This entry looks for a longitudinal speed of sound of 3.67 km/s, to within 0.20 km/s, among 14 crystals that contain silicon, calculating one candidate at a time with PET-OMat-S in UPET.

Volumes per atom for each candidate, from earlier calculations:

```
candidate   structure  volume per atom (Å³)
SrSi2       CdI2 type                 23.59
HfTiSi2Ge2         P2                 16.17
TaNbSiC           R3m                 14.27
Ba2EuSi6        P-3m1                 23.99
BeAl2SiP4       I-42m                 18.87
NiPt3Si4           Pm                 14.54
PdPtSiGe           Pm                 15.99
Ti2SiGe          C2/m                 15.49
W2MoSi4Ge2         C2                 14.19
TiMoSi          P-62m                 15.16
Si4GeSn          P3m1                 23.26
Si2GeC3        P6_3mc                 11.03
SiGePb           C2/m                 27.90
CrFe4SiB2      I4/mcm                  9.77
```

Among crystals that contain silicon, a larger volume per atom has mostly gone with a lower longitudinal speed of sound in earlier results, so the choice is made with that in mind.

A first calculation on PdPtSiGe returns 4.46 km/s. Above target, so the next pick is HfTiSi2Ge2, whose volume per atom, 16.17 Å³, is larger. Result: 5.64 km/s. Against expectation, HfTiSi2Ge2 lands further from the target. Clearly volume per atom is not the only factor, and the search continues. With the value too high, Si4GeSn comes next for its larger volume per atom of 23.26 Å³, and it gives 5.98 km/s. So the rule of thumb fails for Si4GeSn, whose result moved away from the target. Other factors besides volume per atom are at work, and the search continues. With the value too high, SiGePb comes next for its larger volume per atom of 27.90 Å³, and it gives 3.56 km/s. That matches the target within tolerance, and the search ends with this crystal.